**Selecting from point defects in crystals that contain oxygen by substitution energy**

We look for a crystal with a substitution energy of 2.83 eV within 0.20 eV among 15 point defects in crystals that contain oxygen. Each candidate gets its own PET-OMat-S calculation in UPET 0.3.1. We start from the change in volume per atom of the candidates, which earlier calculations provide and the following table shows.

```
candidate  crystal structure                                                                defect  change in volume (%)
MgHfTiO5                C2/m                                            La-doped, cell of 48 atoms                  2.41
Sr3SnO                 Pm-3m                                            Sb-doped, cell of 35 atoms                 −0.22
La2CuO4                 Cmce                                            Ag-doped, cell of 28 atoms                  5.61
Lu2O3                  P-3m1  Sc-doped, −1.5% biaxial strain in the (0001) plane, cell of 30 atoms                 −0.42
ScPO4                    I-4                                            Zn-doped, cell of 24 atoms                 −1.00
ScIn3O6                   R3                                            Ca-doped, cell of 40 atoms                  1.77
MgZnCdO3              P2_1/m                                            Cu-doped, cell of 24 atoms                 −2.23
GaIn3O6                   R3                                            Si-doped, cell of 40 atoms                 −1.85
Ce2YO3                 P-3m1                                            Lu-doped, cell of 24 atoms                 −0.54
MgZn2O3                 P3m1                                            Ga-doped, cell of 36 atoms                  0.51
Mg4SiGeO8               P3m1                                            Li-doped, cell of 28 atoms                  2.78
Na3BiO4                 P2/c                                            Li-doped, cell of 32 atoms                 −1.61
KBa4Sb3O                Fmmm                                            La-doped, cell of 36 atoms                 −1.31
ZrGeO4                P4/nbm                                            Bi-doped, cell of 24 atoms                  5.84
Ba2TaAlO6             P4/mmm                                            Zn-doped, cell of 40 atoms                  2.40
```

Among point defects in crystals that contain oxygen, a larger change in volume per atom mostly goes with a higher substitution energy, according to earlier results. This guides our choice of candidates.

First we compute Cu-doped MgZnCdO3 and find a substitution energy of 1.26 eV. The result falls short of the target. Next comes Sc-doped Lu2O3, whose change in volume per atom is larger at −0.42 %, and it yields 0.46 eV. With Sc-doped Lu2O3, the value moves the wrong way, which shows that the change in volume per atom is not the only factor. We keep searching. We need a larger change in volume per atom and take Zn-doped Ba2TaAlO6, with 2.40 %. It returns 4.04 eV. A linear estimate from the last two results suggests a change in volume per atom of roughly 1.45 %. The closest remaining candidate is Ca-doped ScIn3O6 (1.77 %), which yields 2.96 eV. With this the target 2.83 eV is reached, and this crystal is our answer. The search uses four runs.